Finding a chosen effective hole mass among crystals of space group P-6m2

Among 12 crystals of space group P-6m2, one is wanted with an effective hole mass of 2.24 mₑ, give or take 0.08 mₑ. The effective hole mass comes from PBEsol calculations in VASP 6.6.1, run for one candidate at a time. The table below lists the band gap of each candidate, taken from earlier calculations.

<table>
<tr><th>candidate</th><th>band gap (eV)</th></tr>
<tr><td>Mg2PBr</td><td>0.8</td></tr>
<tr><td>Sc5InN6</td><td>1.0</td></tr>
<tr><td>Al5GaN6</td><td>2.6</td></tr>
<tr><td>LiScSe2</td><td>0.6</td></tr>
<tr><td>Sc5GaN6</td><td>0.9</td></tr>
<tr><td>Sc2AgAuO4</td><td>1.6</td></tr>
<tr><td>Sc5AlN6</td><td>0.7</td></tr>
<tr><td>In3Br2Cl</td><td>0.9</td></tr>
<tr><td>La2ScAlO6</td><td>3.2</td></tr>
<tr><td>LuScAl2O6</td><td>2.6</td></tr>
<tr><td>La2LuScO6</td><td>3.1</td></tr>
<tr><td>CsZnAs</td><td>0.3</td></tr>
</table>

In earlier results for crystals of space group P-6m2, the ones with a larger band gap mostly had a larger effective hole mass as well. This serves as a guide for the search.

1. The first crystal calculated is In3Br2Cl. Its effective hole mass is 0.21 mₑ.
2. That is below the target. Next comes La2LuScO6, with a larger band gap of 3.1 eV, and it gives 2.25 mₑ.

That matches 2.24 mₑ within the tolerance, so this crystal is the one sought, found after two runs.